Worked exercise: using PBE in the unnamed code, determine the biaxial strain in the plane normal to [001] for which the pressure of Ti (hcp) equals 1.5 GPa to within 0.3 GPa. It should be borne in mind that the computations are limited to -3, -2.5, -1.5, -1, -0.5, +0.5, +1, +1.5, +2, +2.5 and +3 %.

At +2 % the calculation gives -2.4 GPa.
As the current value is too low and stretching a crystal lowers the pressure in it, the search moves to -1 %. This gives 1.3 GPa.
The value is now close enough to 1.5 GPa, and no further runs are needed.